Search for a target minimum direct gap among crystals of space group Imm2

The question is which of 11 crystals of space group Imm2 has a minimum direct gap of 2.1 eV, within 0.1 eV. The minimum direct gap is calculated for one candidate at a time with G0W0@PBE in VASP. The crystal structures had been relaxed with PBE beforehand. The candidates are listed below together with their mean atomic mass, which is known in advance.

```
candidate  mean atomic mass (u)
Zn3SO2                       43
Al2BAs2P                     41
Ga3AsP2                      58
NaLiC2                       13
Ga3As2P                      65
In2Te3                      122
AlGaInAs3                    73
Al3SbP2                      44
AlGaInP3                     51
Ga2SeS2                      57
AlGaInN3                     42
```

Earlier results show a trend for crystals of space group Imm2: those with a higher mean atomic mass mostly have a smaller minimum direct gap. Candidates are chosen with this in mind.

Beginning with Ga3AsP2, the calculation yields a minimum direct gap of 1.9 eV.

Because the result lies below the target, the choice falls on a crystal with a lower mean atomic mass, namely AlGaInP3 (51 u). The calculated value is 2.1 eV.

This satisfies the tolerance, so the crystal is the one sought. The search required two runs in total.